Which of 16 crystals of space group I4_1/amd has a mean nearest-neighbour distance of 2.230 Å, within 0.050 Å? We calculate the mean nearest-neighbour distance for one candidate at a time, with SevenNet-0 in SevenNet 0.13.0. We already know the mean atomic mass for each candidate:

| candidate | mean atomic mass (u) |
|---|---|
| SnSiO4 | 35.1 |
| BSbO4 | 32.8 |
| CaMnSe2 | 63.2 |
| Cu2GeO4 | 37.7 |
| MgZnF4 | 27.6 |
| ZnCdF4 | 42.3 |
| TiS2 | 37.3 |
| NbBO4 | 28.0 |
| Li2AgSn2 | 71.8 |
| NaTmO2 | 56.0 |
| LuVO4 | 48.3 |
| ZnCdO2 | 52.4 |
| LaAgO2 | 69.7 |
| TaBO4 | 42.6 |
| ScPO4 | 23.3 |
| SbO2 | 51.3 |

Earlier data on crystals of space group I4_1/amd show a trend. Those with a higher mean atomic mass mostly also have a larger mean nearest-neighbour distance. We let this trend guide the search.

First we calculate SbO2. We get 2.153 Å. Below the target. Next comes ZnCdO2, with a higher mean atomic mass of 52.4 u. It gives 2.117 Å. ZnCdO2 breaks the rule of thumb. Its result moves away from the target. The mean atomic mass alone does not decide. We continue. We need a higher value, so we move to a higher mean atomic mass. NaTmO2 has 56.0 u and gives 2.264 Å. This crystal fits the target of 2.230 Å. We end the search here.